### Matching a target longitudinal speed of sound within a set of crystals that contain antimony

Which of 8 crystals that contain antimony has a longitudinal speed of sound of 5.09 km/s, within 0.07 km/s? We calculate the longitudinal speed of sound with rev-vdW-DF2 in CP2K, one candidate at a time. For each candidate, the mean nearest-neighbour distance is known from earlier calculations, as shown in the table.

| candidate | structure | mean nearest-neighbour distance (Å) |
|---|---|---|
| K2Sn2SbP | P3m1 | 3.0124 |
| BaLiSb | P-6m2 | 3.0762 |
| InSb | zinc blende | 2.8752 |
| AlSb | zinc blende | 2.6971 |
| RuSb2 | Pnnm | 2.6689 |
| BaMg2Sb2 | P-3m1 | 3.0521 |
| ScNiSb | half-Heusler | 2.6460 |
| InBSbN | P3m1 | 1.9124 |

To choose the next candidate, we use a trend seen in earlier results for crystals that contain antimony: those with a larger mean nearest-neighbour distance mostly have a lower longitudinal speed of sound.

Starting with ScNiSb, we get a longitudinal speed of sound of 5.43 km/s.

The result is above the target. We therefore pick a crystal with a larger mean nearest-neighbour distance, InSb (2.8752 Å), and get 3.35 km/s.

A linear estimate gives a mean nearest-neighbour distance of about 2.6835 Å for the target. The nearest remaining candidate is AlSb (2.6971 Å), which gives 4.63 km/s.

A straight line through the last two results puts the target at a mean nearest-neighbour distance of about 2.6331 Å. Of the remaining candidates, RuSb2 (2.6689 Å) comes nearest, and it gives 4.98 km/s.

This is where the search stops without a match. Going by the results so far and the rule we used to pick candidates, the crystal we want should have a mean nearest-neighbour distance between 2.6460 Å and 2.6689 Å. None of the untried candidates falls in that window. The closest we got was RuSb2, with 4.98 km/s.